Target band gap of MoS2 (P6_3/mmc): scan over biaxial strain in the (0001) plane

Calculations with LDA (VWN) in FLEUR were used to find the biaxial strain in the (0001) plane giving MoS2 (P6_3/mmc) a band gap of 0.560 eV, within 0.020 eV. Before these calculations, the structures had been relaxed with PBE+D3(BJ). No runs were possible between or beyond the listed settings, which were 0, +1.2, +2.4 and +3.6 %.

The search began at 0 %, which gave 0.691 eV.

With the first run already at the end of the available settings and its result too high, only one side was left to search. The run at +1.2 % followed and gave 0.664 eV.

This moved toward the target without reaching it, so the search went further, to +3.6 %, which gave 0.362 eV.

A straight line through the last two runs reached the target at about +2.0 %. The nearest setting available, +2.4 %, gave 0.560 eV.

The result fell within the tolerance, and no further runs were needed.